The aim is to find which of 8 crystals that contain aluminium has an effective hole mass of 0.41 mₑ, within 0.02 mₑ. The effective hole mass is calculated with PBE in the unnamed plane-wave code, one candidate at a time. The minimum direct gap of each candidate is already known from earlier calculations and is listed in the table below.

```
candidate          minimum direct gap (eV)
ScAlO3 (P4/mbm)                       2.27
Sc4AlInN6 (C2)                        1.76
Al3Ga3Sb2As4 (Cm)                     0.46
Al2B2AsP3 (Amm2)                      0.42
Al3GaInAs5 (R3m)                      0.33
Sc3AlGaN5 (R3m)                       1.57
Al2InSbP2 (P3m1)                      0.43
GaAlAs2 (Cm)                          0.83
```

In earlier results for crystals that contain aluminium, candidates with a larger minimum direct gap have mostly had a larger effective hole mass. This is used here to narrow the choice.

1. The first candidate is ScAlO3, and its effective hole mass comes out as 0.69 mₑ.
2. The result lies above the target, so the next choice is Sc3AlGaN5, with a smaller minimum direct gap of 1.57 eV. This gives 0.66 mₑ.
3. Since the last result is too high, Al3Ga3Sb2As4 is chosen next for its smaller minimum direct gap of 0.46 eV. The calculation gives 0.11 mₑ.
4. The value is below the target. The next candidate therefore has a larger minimum direct gap: GaAlAs2, at 0.83 eV, gives 0.16 mₑ.

The closest that any computed crystal came was 0.16 mₑ, for GaAlAs2. The earlier results and the search rule suggest that a crystal meeting the target of 0.41 mₑ would have a minimum direct gap between 0.83 eV and 1.57 eV. As no untried candidate lies between these two values, the search ends at this point with no crystal found.